Lattice parameter c of Ga4SbN3 (P3m1) as a function of pressure

This run series determines the pressure at which the lattice parameter c of Ga4SbN3 (P3m1) reaches 13.998 Å, within 0.010 Å. Each run is an r2SCAN+rVV10 calculation in VASP. Only the settings 0, 0.5, 1 and 2 GPa are available for runs.

The search starts at 0 GPa. The result is 14.068 Å. The value so far is too high. Since pressure usually shortens the lattice parameters, the next setting is taken from the side this points to. That setting is 1 GPa. It gives 13.941 Å. The linear estimate through the two latest points is 0.55 GPa. Rounded to an available setting, this is 0.5 GPa. The calculation there gives 14.001 Å. This value lies within the tolerance. The search is complete after three runs.